Setting the lattice parameter a of RbNaO (P4/nmm) by varying the pressure

Calculations with WC in SIESTA are used to find the pressure at which RbNaO (P4/nmm) has a lattice parameter a of 4.43 Å, to within 0.02 Å. Calculations are available for 0, 1.5, 3 and 6 GPa only.

At 0 GPa, the first run yields 4.55 Å. It is known that pressure usually shortens the lattice parameters. As the current value is too high, 3 GPa is run next and gives 4.33 Å. A linear estimate from the last two runs places the target at about 1.6 GPa, so the nearest available setting, 1.5 GPa, is used. It gives 4.42 Å. The target is thus met within the tolerance after three runs.